### Finding a target shear modulus among crystals of space group Pm-3m that contain hydrogen

Which of these 11 crystals of space group Pm-3m that contain hydrogen has a shear modulus of 67 GPa, within 2 GPa? To find out, we calculate the shear modulus candidate by candidate, with PBEsol in VASP.

Earlier calculations provide the mean nearest-neighbour distance of every candidate, which we collect here.

```json
[
  {"candidate": "Li4HI3", "mean nearest-neighbour distance (Å)": 2.85},
  {"candidate": "AlFe3H", "mean nearest-neighbour distance (Å)": 1.97},
  {"candidate": "NaLi3H4", "mean nearest-neighbour distance (Å)": 2.12},
  {"candidate": "LiNi3H4", "mean nearest-neighbour distance (Å)": 1.83},
  {"candidate": "Lu3TiH8", "mean nearest-neighbour distance (Å)": 1.99},
  {"candidate": "K4H3I", "mean nearest-neighbour distance (Å)": 3.17},
  {"candidate": "Na4HCl3", "mean nearest-neighbour distance (Å)": 2.75},
  {"candidate": "Na4H3I", "mean nearest-neighbour distance (Å)": 2.81},
  {"candidate": "Li4H3I", "mean nearest-neighbour distance (Å)": 2.49},
  {"candidate": "Mg3PH3", "mean nearest-neighbour distance (Å)": 2.39},
  {"candidate": "Cs3RbH4", "mean nearest-neighbour distance (Å)": 3.10}
]
```

The choice is guided by what earlier results show for crystals of space group Pm-3m that contain hydrogen. Within this group, a larger mean nearest-neighbour distance mostly comes with a lower shear modulus.

We start the search with Na4HCl3 and obtain 16 GPa. The result is below the target. We therefore choose a candidate with a smaller mean nearest-neighbour distance, namely AlFe3H at 1.97 Å, and obtain 69 GPa. This crystal is the one we were looking for, so the search ends here.